Finding a wanted effective electron mass among crystals that contain tungsten

The question is which of 8 crystals that contain tungsten has an effective electron mass of 0.307 mₑ, within 0.050 mₑ. I calculated the effective electron mass for one candidate at a time, with r2SCAN in GPAW.

The band gap of every candidate is already known from earlier calculations. I have listed them below.

| candidate | band gap (eV) |
|---|---|
| NiWPb2O6 (I4/m) | 2.25 |
| Ca3WO6 (R-3) | 3.78 |
| WSe3 (P4/ncc) | 0.70 |
| Ag4WO4 (I4/mmm) | 1.13 |
| MgCdWGeO6 (R3) | 1.88 |
| TiWO5 (I4mm) | 1.09 |
| NaScW2O8 (I-4) | 3.66 |
| AlIn5WO12 (P1) | 2.92 |

I went by a trend seen in earlier results for crystals that contain tungsten. Those with a larger band gap mostly have a larger effective electron mass.

Ca3WO6 came first. Its effective electron mass is 1.640 mₑ. The value is too high. Next came Ag4WO4, with a smaller band gap of 1.13 eV. That gives 0.331 mₑ. So this is the crystal that meets 0.307 mₑ.